Tuning the volume per atom of HfNb4C2N3 (R3m) by pressure

For HfNb4C2N3 (R3m), the aim is a volume per atom of 11.06 Å³ within 0.03 Å³, reached by varying the pressure. The runs use SevenNet-0 in SevenNet. Runs can be carried out at 0, 4, 8 and 16 GPa, and at no other setting.

Starting at 0 GPa, the calculation returns 11.36 Å³.

The value obtained so far is too high. Since pressure lowers the volume per atom, the next run uses 4 GPa, which gives 11.21 Å³.

Following a straight line through the two latest results leads to about 8.0 GPa. The nearest setting, 8 GPa, produces 11.06 Å³.

This satisfies the tolerance, which concludes the search.